## Which thickness of a film with (110) faces gives AlN (zinc blende) the wanted mean nearest-neighbour distance

We searched for the thickness of a film with (110) faces that gave AlN (zinc blende) a mean nearest-neighbour distance of 1.865 Å, within 0.002 Å. The calculations used PBE in VASP 6.6.1. We could run the calculations at 4.7, 7.8, 10.9 and 14 Å and at no other settings.

The search began at 7.8 Å, which gave 1.851 Å.

The value lay below the target. One run could not tell us which way to move. At 10.9 Å, we got 1.864 Å. The result was close enough to the target of 1.865 Å. The search ended after two runs.